Finding the biaxial strain in the (001) plane that gives NbAlO4 (C2/m) a target maximum zone-centre phonon frequency without LO shift

The question is at which biaxial strain in the (001) plane the maximum zone-centre phonon frequency without LO shift of NbAlO4 (C2/m) reaches 931.96 cm⁻¹, within 2.00 cm⁻¹. I answered it with PBE calculations in the unnamed code. Only the following settings are available for the runs: -4.5, -3, -1.5 and 0 %.

The first run, at 0 %, gives 902.32 cm⁻¹. Too low on the first try, and that try was already at one end of the range. So the remaining candidates all lie on one side, and the next run uses -1.5 %, giving 906.37 cm⁻¹. We moved toward the target but didn't reach it, so I continued to -3 %, which gives 914.64 cm⁻¹. That step went the right way but not far enough, so the next run is further on, at -4.5 %. It gives 933.26 cm⁻¹. The result is within the tolerance around the target, which ends the search after four runs. Interpolated between the runs, the setting for exactly 931.96 cm⁻¹ is about -4.40 %.